### A numerical search through phosphorus-doped crystals for a wanted maximum gap near the Fermi level

I want to find, among 15 phosphorus-doped crystals, one with a maximum gap near the Fermi level of 2.14 eV, within 0.06 eV. I compute the candidates one after another with PBE in GPAW.

Before starting, I collect the known change in volume per atom of each candidate from earlier calculations in a table.

```
candidate  crystal structure                                                              defect  change in volume (%)
Al2CS                    R3m                                           P-doped, cell of 28 atoms                 0.245
Si4Ge                     Cm                                           P-doped, cell of 30 atoms                -0.725
SiC7                   P-43m                                           P-doped, cell of 32 atoms                 4.249
GeSe2                  I-42d                                           P-doped, cell of 24 atoms                -1.818
Al3SbAs2                P3m1                                           P-doped, cell of 24 atoms                -0.997
CdTe             zinc blende                                           P-doped, cell of 32 atoms                -2.231
AlAs                   I-4m2  P-doped, +1.5% biaxial strain in the (001) plane, cell of 54 atoms                -0.301
ZnS                 wurtzite                                           P-doped, cell of 36 atoms                 0.122
Si3Sn2C5                P3m1                                           P-doped, cell of 30 atoms                 3.658
Si2GeC                 I-42d                                           P-doped, cell of 32 atoms                -1.266
ZnSe                wurtzite   P-doped, +2% biaxial strain in the (0001) plane, cell of 36 atoms                -0.341
Sr2SeS                P4/mmm                                           P-doped, cell of 32 atoms                -0.202
Na2Te                   Pnma                                           P-doped, cell of 24 atoms                -2.563
BAs                 wurtzite                                           P-doped, cell of 36 atoms                -0.923
Li2S                    Immm  P-doped, +3.6% biaxial strain in the (110) plane, cell of 48 atoms                -0.286
```

Guide for the search: among phosphorus-doped crystals, earlier results show that a larger change in volume per atom mostly comes with a larger maximum gap near the Fermi level.

I begin with P-doped Si4Ge and obtain a maximum gap near the Fermi level of 0.63 eV. Since the result falls short of the target, I choose P-doped SiC7, with a larger change in volume per atom of 4.249 %. It yields 2.11 eV. The target of 2.14 eV is met by P-doped SiC7, with 2.11 eV. This concludes the search after two runs.